We have 13 crystals of space group I4_1/amd and want the one whose density is 3.9 g/cm³, within 0.2 g/cm³. Each candidate gets its own SCAN+rVV10 calculation in VASP, one after another.

For every candidate the mean atomic mass is already known, and here it is:

| candidate | mean atomic mass (u) |
|---|---|
| CaHfN2 | 61.65 |
| TiO2 | 26.62 |
| YVO4 | 33.97 |
| HfZnN2 | 67.97 |
| ZrO2 | 41.07 |
| ScVO4 | 26.65 |
| MgHfN2 | 57.70 |
| SnO2 | 50.24 |
| LaVO4 | 42.31 |
| LiInO2 | 38.44 |
| MoB | 53.38 |
| BiVO4 | 53.99 |
| HfSiO4 | 45.10 |

Among earlier results for crystals of space group I4_1/amd, those with a higher mean atomic mass mostly have a higher density, so that is what guides the choice here.

The first candidate is HfSiO4, with a density of 7.1 g/cm³. The result is too high, so a crystal with a lower mean atomic mass comes next: TiO2, with a mean atomic mass of 26.62 u. It gives 3.9 g/cm³. So this is the crystal we were looking for.